At which share of Al replaced by Ga does BaAl2O4 (P6_322) attain a mean nearest-neighbour distance of 1.947 Å, within 0.004 Å? The question was addressed by a series of HSE06 calculations in the unnamed code. Calculations are available only at 0, 25, 50, 75 and 100 %.

The first run, at 100 %, gave 1.979 Å.

The first run was made at the extreme end of the available settings, and its result was too high. Only settings on one side therefore remain, and 50 % was taken next. It gave 1.919 Å.

Joining the last two results by a straight line puts the target at roughly 73 %. At 75 %, the nearest available setting, the result was 1.948 Å.

With this result inside the tolerance, the search was concluded after three runs.